Which of the crystals of space group P6_3/mmc has the shear modulus I am after

Question for this entry: which of the 8 crystals of space group P6_3/mmc reaches a shear modulus of 20.23 GPa (within 3.00 GPa)? Each candidate gets its own PBEsol calculation in VASP. Earlier calculations give the following volumes per atom for the candidates:

```
candidate  volume per atom (Å³)
K3P                        34.3
HgP2                       21.6
HfBeSi                     13.8
Mg                         22.6
HfC                        14.5
GaHgO2                     13.1
K3Sb                       41.9
K3As                       36.5
```

I go by a trend among crystals of space group P6_3/mmc: a larger volume per atom usually comes with a lower shear modulus. The first candidate is HfC, and its shear modulus comes out as 75.08 GPa. Too high. I moved to Mg, whose volume per atom is larger (22.6 Å³), and got 18.93 GPa. This is within tolerance, so the search ends here after two runs.